**Finding the biaxial strain in the (0001) plane at which WSeS (P-3m1) reaches a target mean nearest-neighbour distance**

Goal: find the biaxial strain in the (0001) plane that gives WSeS (P-3m1) a mean nearest-neighbour distance of 2.474 Å, to within 0.002 Å. Method: GFN1-xTB in tblite. The setting is limited to a fixed set. It can take -1.5, 0, +1.5 and +3 %, and nothing in between.

First run: 0 %. Result: 2.453 Å. The current result is too low. We know that stretching a crystal usually moves its atoms apart. So we move to +3 %. The result there is 2.475 Å.

Close enough. The search stops after two runs. Between the runs, an interpolation puts exactly 2.474 Å at about +2.86 %.